One candidate at a time, the mean nearest-neighbour distance of 12 crystals that contain arsenic is calculated with PET-OMat-S in UPET until one lies within 0.01 Å of 1.98 Å. For every candidate, the known mean atomic mass is given in the following table.

```
candidate	mean atomic mass (u)
Ga3In3As5P (Pmm2)	79.93
Nb4AsP3 (C2)	67.43
GaIn4Sb3As2 (Cm)	104.41
In4AsP3 (Cm)	78.39
In2SbAs (P-4m2)	106.58
B5As2P3 (Imm2)	29.68
Ga3AlAs4 (I-42m)	66.98
CeNiAs (P6_3/mmc)	91.25
MgVAs2 (P6_3/mmc)	56.27
LuGaAsP (Pmm2)	87.65
In4SbAs2N (Pm)	93.11
MnRhAs (P-62m)	77.59
```

Guiding the choice is a trend seen in earlier results for crystals that contain arsenic, where a higher mean atomic mass mostly goes with a larger mean nearest-neighbour distance.

The first candidate is GaIn4Sb3As2, with a mean nearest-neighbour distance of 2.68 Å.

Since the result is above the target, the next candidate has a lower mean atomic mass. The choice is B5As2P3 (29.68 u), which gives 1.98 Å.

This crystal is the one the search was looking for, found after two runs.